The task is to pick from 9 crystals of space group R3m the one whose Young's modulus comes within 8 GPa of 47 GPa. Calculations with PET-OMat-S in UPET are run for one candidate at a time. The table below lists, for each candidate, the mean nearest-neighbour distance obtained in earlier calculations.

| candidate | mean nearest-neighbour distance (Å) |
|---|---|
| AlGa4As5 | 2.49 |
| Ta3VCrC5 | 2.16 |
| GaB3SbAs3 | 2.20 |
| Al5As2P3 | 2.40 |
| NaBiPI | 2.96 |
| CoNi2Pt2 | 2.57 |
| Zn3HgTe3Se | 2.66 |
| CoNi2Pd2 | 2.56 |
| Ga7As3P4 | 2.41 |

For crystals of space group R3m, earlier results indicate that mean nearest-neighbour distance and Young's modulus mostly run against each other. A larger mean nearest-neighbour distance tends to mean a smaller value of Young's modulus, and we let this steer the search.

The first candidate is CoNi2Pd2, and its Young's modulus comes out as 200 GPa. This is too high, so we turn to a crystal with a larger mean nearest-neighbour distance: NaBiPI, whose mean nearest-neighbour distance is 2.96 Å. It gives 40 GPa. We have therefore found the crystal we were looking for, after two runs in total.